### Finding a target density of states at the Fermi level within crystals that contain cobalt

Which of 10 crystals that contain cobalt has a density of states at the Fermi level of 0.204 states/eV per atom, within 0.030 states/eV per atom? I calculate the density of states at the Fermi level with PBE in CP2K 2026.2, one candidate at a time. For each candidate, the mean nearest-neighbour distance is available from earlier calculations:

<table>
<tr><th>candidate</th><th>structure</th><th>mean nearest-neighbour distance (Å)</th></tr>
<tr><td>Al2CoIr</td><td>P2_1</td><td>2.4379</td></tr>
<tr><td>CoPtSi2Ge2</td><td>R-3m</td><td>2.4005</td></tr>
<tr><td>CoTe</td><td>NiAs type</td><td>2.6443</td></tr>
<tr><td>CoNiSi2Ge2</td><td>R-3m</td><td>2.3713</td></tr>
<tr><td>CoPtSiGe</td><td>Pm</td><td>2.3556</td></tr>
<tr><td>CoCuSi4</td><td>R-3m</td><td>2.3317</td></tr>
<tr><td>CoRh</td><td>WC type</td><td>2.6029</td></tr>
<tr><td>NbCo2</td><td>cubic Laves</td><td>2.5193</td></tr>
<tr><td>CoPtSiGe</td><td>Pmn2_1</td><td>2.3751</td></tr>
<tr><td>CoPdSi2Ge2</td><td>R-3m</td><td>2.4006</td></tr>
</table>

My choice was guided by earlier results for crystals that contain cobalt. In these, a larger mean nearest-neighbour distance mostly comes with a higher density of states at the Fermi level.

Starting with CoNiSi2Ge2, I obtain a density of states at the Fermi level of 0.237 states/eV per atom. The result is too high. I move to a smaller mean nearest-neighbour distance and try CoPtSiGe (Pm) (2.3556 Å), which gives 0.204 states/eV per atom. So this crystal is the one I was looking for, found after two runs.